You want to know what biaxial strain in the (100) plane brings the density of ZrO2 (Pca2_1) to 6.157 g/cm³, give or take 0.010 g/cm³. I find out with rigid-ion Morse in LAMMPS 22 Jul 2025. Keep in mind that the setup allows -3.6, -2.4, -1.2 and 0 % and nothing else.

The first run, at 0 %, gives 5.976 g/cm³. At this point the result is too low, and stretching a crystal usually lowers its density. That points to −1.2 %, and the run there gives 6.070 g/cm³.

A straight line through the last two runs reaches the target at about −2.3 %. The nearest setting available is −2.4 %, and it gives 6.163 g/cm³. That is within the tolerance, and the search stops here.